The question taken up next concerns As2Se3 (single layer): which strain along a shortest lattice vector under uniaxial stress gives it an ionisation energy of 5.560 eV, to within 0.007 eV? It is settled by calculations with HSE06@PBE in GPAW. Geometries were taken from an earlier relaxation with PBEsol. Calculations are available at -1.6, -0.8, 0, +0.8 and +1.6 % and at no other settings.

At 0 %, the starting point, the result is 5.612 eV. The value exceeds the target, but one run alone does not reveal which way the setting should change. A second run at −1.6 % gives 5.544 eV. The target lies between the results at −1.6 % and 0 %, so the next run is at −0.8 %, between the two. It gives 5.577 eV. For the target of 5.560 eV, the search ends without a match. The adjacent settings −1.6 % and −0.8 % fall on either side of it, neither within the tolerance. Closest is −1.6 %, at 5.544 eV, and a straight line between the two results meets the target near −1.21 %.